**Crystals of three elements: selection by maximum atomic spin moment**

This section searches 11 crystals of three elements for a crystal with a maximum atomic spin moment of 1.81 μB, allowing a deviation of 0.10 μB. Calculations with BLYP in SIESTA are carried out for one candidate after another.

The following table summarizes the volume per atom of the candidates, as obtained in earlier calculations.

<table>
<tr><th>candidate</th><th>structure</th><th>volume per atom (Å³)</th></tr>
<tr><td>CaCoO2</td><td>P4/mmm</td><td>12.3</td></tr>
<tr><td>NbVO4</td><td>Cmmm</td><td>11.5</td></tr>
<tr><td>HfVO4</td><td>Cmmm</td><td>11.8</td></tr>
<tr><td>Cu3RhN</td><td>Pm-3m</td><td>12.1</td></tr>
<tr><td>CrFe3O6</td><td>R3</td><td>10.4</td></tr>
<tr><td>InCuF4</td><td>Cmmm</td><td>15.0</td></tr>
<tr><td>CoAgO2</td><td>P4/mmm</td><td>11.9</td></tr>
<tr><td>Mn3CrO6</td><td>R3</td><td>10.3</td></tr>
<tr><td>SrCoO2</td><td>P4/mmm</td><td>13.9</td></tr>
<tr><td>TiTaO4</td><td>Cmmm</td><td>11.7</td></tr>
<tr><td>V3CrO6</td><td>R3</td><td>10.3</td></tr>
</table>

Among crystals of three elements, a larger volume per atom has mostly gone with a smaller maximum atomic spin moment in earlier results, and the search makes use of this.

The first candidate is CoAgO2, whose maximum atomic spin moment comes out as 2.62 μB. This is too high, so the next candidate should have a larger volume per atom: CaCoO2, with 12.3 Å³. It gives 1.79 μB. That result is within the tolerance, so this is the crystal that was sought.